Task: find which of 13 crystals of space group Pmmm that contain bromine has a minimum direct gap of 0.527 eV, within 0.100 eV. The minimum direct gap is calculated for one candidate at a time, with PBEsol in GPAW.

From earlier calculations, the volume per atom of every candidate is known. It is listed below.

```
candidate,volume per atom (Å³)
RbPbI2Br,43.066
Ca6As2Br3Cl3,27.586
CsGeI2Br,37.613
CsPbIBrCl,41.581
Rb2SrSnIBr5,41.270
Rb2SnPbIBr5,40.466
RbPbIBrCl,41.235
NaMgHBr2,20.773
RbKBrF,26.544
Cs2SnPbIBr5,40.754
RbMgHBr2,23.938
Rb2CaSnIBr5,38.397
Cs2Pb2Br3Cl3,37.912
```

The choice follows a trend seen in earlier results. For crystals of space group Pmmm that contain bromine, those with a larger volume per atom mostly have a smaller minimum direct gap.

1. Start: NaMgHBr2, with a minimum direct gap of 3.833 eV.
2. Too high, so we look for a larger volume per atom. Rb2SnPbIBr5 has 40.466 Å³. It gives 0.574 eV.

This crystal fits the target 0.527 eV. The search ends here, after two runs.